On the dependence of the mean nearest-neighbour distance of Zn4Te3S (P-43m) on biaxial strain in the (001) plane

For Zn4Te3S (P-43m), we seek the biaxial strain in the (001) plane that brings the mean nearest-neighbour distance to 2.458 Å, allowing a deviation of 0.001 Å. The values come from UPET calculations with PET-OMAD-S. Calculations are available at -2.4, -1.6, -0.8 and 0 % and at no other settings.

A first calculation is made at 0 % and returns 2.469 Å. So far the result is too high. It is known that stretching a crystal usually moves its atoms apart, and this points the search toward -0.8 %. The value there is 2.464 Å. According to a straight line through the two most recent results, the target lies at about -1.76 %. Since the nearest setting available is -1.6 %, the next run is made there and gives 2.458 Å. This lies within the tolerance of the target, and the search ends after three runs.